**Finding the biaxial strain in the (001) plane that sets the band gap of BaNaZrBiO6 (F-43m)**

This search looks for the biaxial strain in the (001) plane at which BaNaZrBiO6 (F-43m) has a band gap of 3.07 eV, within 0.01 eV. Each run uses HSE06@PBE in GPAW. Geometries were taken from a PBEsol relaxation done beforehand. Runs are available only at -0.5, 0, +0.5 and +1 %.

The first setting is 0 %. It gives 3.17 eV. The value is above the target. The direction is not yet known. A second run at +0.5 % gives 3.07 eV. The search finished after two runs. The last result is within the tolerance.